The aim is the biaxial strain in its plane at which WMoTe4 (single layer) has a minimum direct gap of 1.175 eV, to within 0.008 eV. Calculations use WC in FLEUR MaX-R8.1. Geometries come from a prior relaxation with PBE. Only the settings -2.4, -1.2, 0, +1.2 and +2.4 % are available for calculation, and no values in between can be run.

First, 0 %: the run gives 1.062 eV. That is too low, and one run does not show which way to go, so a second run follows at -2.4 %. It gives 1.172 eV. Since the result is within the tolerance, the search ends.